At which share of Pt replaced by Pd does the longitudinal speed of sound of Cs2Pt3S4 (Fmmm) reach 2.38 km/s, within 0.02 km/s? This is answered with PBEsol calculations in VASP 6.6.1. Possible runs are restricted to the settings 0, 33.3, 66.7 and 100 %.

We start at 66.7 % and obtain 2.53 km/s. This is too high, and one run does not show which way to go, so a second run is made at 100 %. It gives 2.67 km/s. Drawing a straight line through the last two points puts the target near 31 %. We run at 33.3 %, the closest setting, and get 2.44 km/s. The change went the right way, so we go on to 0 %. The result is 2.35 km/s. Result: no setting found. Between 0 % and 33.3 % there is no further setting to try, and the target 2.38 km/s lies between their results without either being within the tolerance. Closest: 0 %, 2.35 km/s. Estimated crossing by a straight line: about 11 %.